Which biaxial strain in the (001) plane gives Si4GeSn3 (Cm) a density of 4.47 g/cm³, within 0.01 g/cm³, is the question here, and calculations with r2SCAN in VASP settle it. Runs are available at -4.5, -3, -1.5 and 0 % and at no other settings.

At 0 %, the first calculation yields 4.39 g/cm³. The search now has a value that is too low. Because stretching a crystal usually lowers its density, it turns to -1.5 %, and this run produces 4.47 g/cm³. This is within the tolerance of the target value, so the search ends.